**The band gap of AgHgTeI (Pmma) as a function of share of Ag replaced by Au**

Using r2SCAN0 in VASP, we search for the share of Ag replaced by Au that gives AgHgTeI (Pmma) a band gap of 2.003 eV, within 0.060 eV. All structures used here had first been relaxed with PBEsol. The settings available for the runs were 0, 25, 50, 75 and 100 %, and no others.

Our first run is at 25 %, and it comes out at 2.546 eV. Since the value is too high and one run leaves the direction open, we add a run at 50 %, giving 2.217 eV. A linear estimate from the last two runs puts the target near 66 %, so we run at 75 %, the closest setting available, and get 2.007 eV. With this result inside the tolerance, we can stop the search.